**Finding the biaxial strain in the (11-20) plane that gives BP (wurtzite) a chosen band gap**

At what biaxial strain in the (11-20) plane does the band gap of BP (wurtzite) come to 2.481 eV, within 0.020 eV? I answered this with GFN1-xTB calculations in tblite 0.8.0. The calculations were limited to the settings -3.6, -2.4, -1.2 and 0 %. Any answer therefore refers to one of these values rather than to a point in between.

The search began with a run at -2.4 %, giving 2.335 eV.

This is too low, and one run does not show which way to go, so a second run was made at -3.6 %. It gives 2.076 eV.

A straight line through the last two runs reaches the target at about -1.7 %. The nearest available setting is -1.2 %, which gives 2.484 eV.

This is close enough to 2.481 eV to meet the tolerance, and so the search ended.